Which of 11 crystals that contain lanthanum has a band gap of 6.2 eV, within 0.1 eV? Runs with HSE06 in VASP test one candidate at a time. These calculations start from structures relaxed with another method, PBE. Each candidate's mean atomic mass is already available:

```
candidate,structure,mean atomic mass (u)
LaYSc2O6,R32,41.37
La3ScO6,Amm2,55.77
LaScO3,P6_3/mmc,46.37
Na2LaLuO4,I-4m2,52.98
Na2LaLuS4,C2/m,61.01
KLaTi2O6,Fm-3m,36.97
La2CdSe4,I-42d,100.87
LaScO3,cubic perovskite,46.37
La2LuTaO7,Cmmm,67.79
LaSc3O6,R3,36.98
LaGa3B4O12,R32,29.17
```

Earlier data on crystals that contain lanthanum: mean atomic mass and band gap mostly move in opposite directions. So a higher mean atomic mass points to a smaller band gap. This guides the selection. Run 1 is for La2CdSe4. It gives 1.9 eV. This is too low. The next choice is LaSc3O6, whose mean atomic mass is lower, at 36.98 u. It gives 6.0 eV. A linear estimate places the target near a mean atomic mass of 33.86 u. The next candidate is KLaTi2O6 (36.97 u), the closest of those remaining, with a result of 3.2 eV. The result of KLaTi2O6 contradicts the rule of thumb. It lies further from the target. The mean atomic mass is not the only factor. The search goes on. Since that is too low, LaGa3B4O12, with a lower mean atomic mass of 29.17 u, is next. Result: 6.2 eV. This is the crystal we were looking for. No further candidate is needed.